Let's find, for InPt3 (Cu3Au type), the biaxial strain in the (111) plane at which the volume per atom is 16.382 Å³, allowing 0.030 Å³ either way. The calculations are done with PBE in SIESTA. Here the choice is fixed in advance: a run is possible at -1.6, -0.8, 0, +0.8 and +1.6 % and at no other setting.

Starting with 0 %, the result is 16.681 Å³. We are too high at this point. The physics helps here: stretching a crystal usually gives it more volume. So we move to -1.6 %, and that gives 16.380 Å³. So we are within the tolerance of the target and can stop here. If we interpolate between the runs, we'd hit exactly 16.382 Å³ at roughly -1.589 %.